## Picking from crystals that contain niobium by Debye temperature

The aim is a crystal with a Debye temperature of 642 K, within 20 K, chosen from 11 crystals that contain niobium. Candidates are calculated one by one with PET-OMat-S in UPET. Earlier calculations give me the volume per atom for each candidate, as follows.

| candidate | structure | volume per atom (Å³) |
|---|---|---|
| Nb3V3Fe2 | R3m | 14.4 |
| ZrNbCN | I4_1md | 11.9 |
| TiNb2CrN4 | P2/m | 10.1 |
| Nb6AlIn | Pm-3 | 18.3 |
| NbCrN2 | Imma | 10.0 |
| Zr2Hf2NbN5 | R-3m | 11.7 |
| HfTi3NbN5 | I4mm | 10.4 |
| NbAl10Mo | R-3 | 15.8 |
| NbWSi | P-62m | 15.7 |
| NbAg4 | I4/m | 17.8 |
| TiNb | Cmmm | 17.7 |

Earlier results for crystals that contain niobium show that those with a larger volume per atom mostly have a lower Debye temperature. I use this to guide my choice. To begin, I calculate TiNb and obtain a Debye temperature of 252 K. Too low, then. I move to HfTi3NbN5, whose volume per atom is smaller at 10.4 Å³, and get 645 K. This is near enough to 642 K, and I take this crystal as the one sought.